**Finding the strain along [001] under uniaxial stress that gives Hf3N2O3 (Cmcm) a chosen volume per atom**

For Hf3N2O3 (Cmcm), which strain along [001] under uniaxial stress gives a volume per atom of 14.22 Å³, to within 0.01 Å³? Calculations with PBE, run in VASP, will tell us. Calculations are possible at 0, +0.75, +1.5 and +2.25 %, but not at any setting in between.

The first calculation is made at 0 % and gives 14.07 Å³. Our value is too low. It is known that stretching a crystal usually gives it more volume, so the search continues with +0.75 %. This gives 14.13 Å³.

Not far enough yet, so the next run goes further, to +1.5 %. The result is 14.19 Å³. The last step went in the right direction but not far enough, so the next run is at +2.25 %. It gives 14.24 Å³. The search ends without a match. Settings +1.5 % and +2.25 % are neighbours and their results lie on either side of 14.22 Å³, but both miss the tolerance. Of the two, +2.25 % comes closest with 14.24 Å³. Joining the two results with a straight line gives an estimate of about +1.95 % for the target.